The volume per atom of SnO2 (rutile) is to be brought to 12.11 Å³, with a tolerance of 0.03 Å³, by varying the biaxial strain in the (100) plane. All values are obtained from r2SCAN+rVV10 calculations in the unnamed code. Calculations can be carried out at the following settings only: -3, -1.5, 0, +1.5 and +3 %.

A first run is made at 0 %, and a value of 12.00 Å³ is obtained. It is known that stretching a crystal usually gives it more volume. With the current value too low, the setting is therefore moved to +1.5 %, and 12.12 Å³ is obtained. Since this lies within the tolerance, no further run is needed.